We have 8 crystals that contain tantalum. We want one whose basal-plane Drude plasma energy is 7.0 eV, give or take 0.1 eV. Candidates are calculated one by one with r2SCAN in the unnamed plane-wave code.

The table shows the Fermi velocity for every candidate, taken from earlier calculations.

| candidate | mean Fermi velocity (×10⁵ m/s) |
|---|---|
| TaNbSi (P3m1) | 5.3 |
| TaAu (P4/nmm) | 3.0 |
| TaVN (P3m1) | 4.7 |
| TaAl2W (P4/mmm) | 5.3 |
| TaVC (P3m1) | 3.0 |
| TaMoCN (R3m) | 5.8 |
| HfTaCN (R3m) | 7.8 |
| TaVC2 (P-3m1) | 3.6 |

In crystals that contain tantalum, Fermi velocity and basal-plane Drude plasma energy mostly move together. Those with a higher Fermi velocity tend to have a higher basal-plane Drude plasma energy. We choose with this in mind.

1. TaAl2W comes first. Its basal-plane Drude plasma energy is 6.5 eV.
2. This is below the target. Next comes TaMoCN, whose Fermi velocity is higher: 5.8 ×10⁵ m/s. It gives 6.6 eV.
3. The last two results, joined by a straight line, point to a Fermi velocity of roughly 7.8 ×10⁵ m/s. Next: HfTaCN (7.8 ×10⁵ m/s), result 7.6 eV.

Consider where the search has led. The rule we followed, together with the results, puts the Fermi velocity of the wanted crystal between 5.8 ×10⁵ m/s and 7.8 ×10⁵ m/s. We have no untried candidate in that range, so the search stops. Of all the results, that of TaMoCN came nearest, at 6.6 eV.